Search for a target minimum direct gap among crystals of space group Imm2

The aim is to find, among 12 crystals of space group Imm2, one with a minimum direct gap of 3.759 eV to within 0.100 eV. Candidates are calculated one after another using AM05 in VASP 6.6.1. Before these calculations, all structures had been relaxed using PBE. Known values of the mean atomic mass for all candidates appear in the table below.

| candidate | mean atomic mass (u) |
|---|---|
| Pb3SeS2 | 127.45 |
| Sc2GeTe3Se | 89.19 |
| LuGaO3 | 58.54 |
| CsAlBrF2 | 55.56 |
| LuYAl2O6 | 41.38 |
| YScAl2O6 | 28.38 |
| LaYAl2O6 | 37.78 |
| AlIn4P5 | 64.11 |
| CsTlBrF2 | 91.04 |
| CsInBrF2 | 73.13 |
| CsGaBrF2 | 64.11 |
| Al4GaAs5 | 55.23 |

Guided by earlier results for crystals of space group Imm2, in which a higher mean atomic mass mostly came with a smaller minimum direct gap, the search picks its candidates accordingly. For the first candidate, Al4GaAs5, the minimum direct gap comes out as 1.355 eV. Too low a result leads to YScAl2O6, a candidate with a lower mean atomic mass (28.38 u). The calculation gives 3.795 eV. That crystal meets the target of 3.759 eV, and the search stops here.